The target was an in-plane stress of 34.7 GPa for C (diamond), with a tolerance of 4.0 GPa, and the setting to find was the biaxial strain in the (001) plane. All runs used non-SCC DFTB in DFTB+. The set of settings open to calculation was -3, -1.5, +1.5 and +3 %, and nothing else.

The starting point was -3 %, and the run there gave -42.1 GPa. Since more stretching needs more tensile stress and the current value was too low, the next run went to +1.5 %. That run gave 17.3 GPa. The last two runs, joined by a straight line, pointed to about +2.8 %. The closest setting I could use was +3 %, and it gave 32.4 GPa. The result was within the tolerance, which ended the search after three runs.

Below is the full list of runs, in the same order as they were made.

```
strain (%)	in-plane stress (GPa)
-3	-42.1
1.5	17.3
3	32.4
```